# What pressure gives InSb (rock salt) the wanted density

I want the pressure at which InSb (rock salt) has a density of 9.2 g/cm³, to within 0.1 g/cm³. The runs are PBEsol calculations in the unnamed plane-wave code. I can only run the calculations at -2, -1, 0, 1.8, 4.2, 9, 18, 30, 45 and 60 GPa.

The first setting I try is 0 GPa. Result: 7.2 g/cm³.

Pressure raises the density. With the current value too low, that points me to 1.8 GPa, and the run there gives 7.4 g/cm³.

The linear estimate from the last two runs is about 18.0 GPa. Nearest setting available: 18 GPa. Result: 8.7 g/cm³.

Taking the last two points as a straight line puts the target at roughly 24.2 GPa, so I go to 30 GPa, the nearest setting. It gives 9.4 g/cm³.

Neither 18 GPa nor 30 GPa gets within the tolerance of the target, although 9.2 g/cm³ lies between their results and no setting lies between them. I record 30 GPa as closest, at 9.4 g/cm³. By linear interpolation, 9.2 g/cm³ would be reached at about 26.6 GPa.